Determination of the biaxial strain in the (010) plane that gave TiTaCo2Ru2 (Imm2) the wanted mean nearest-neighbour distance

At which biaxial strain in the (010) plane does the mean nearest-neighbour distance of TiTaCo2Ru2 (Imm2) come to 2.513 Å, within 0.005 Å? rev-vdW-DF2 calculations in CP2K were used to find out. Only the settings -4.5, -3, -1.5 and 0 % were available for runs.

The search started at 0 %, which gave 2.543 Å.

The last result was too high. The next setting, -1.5 %, was chosen on the side indicated by the fact that stretching a crystal usually moves its atoms apart. It gave 2.510 Å.

The result met the target of 2.513 Å within the tolerance, so no further runs were made.

Interpolation between the runs placed the exact value of 2.513 Å at about -1.36 %.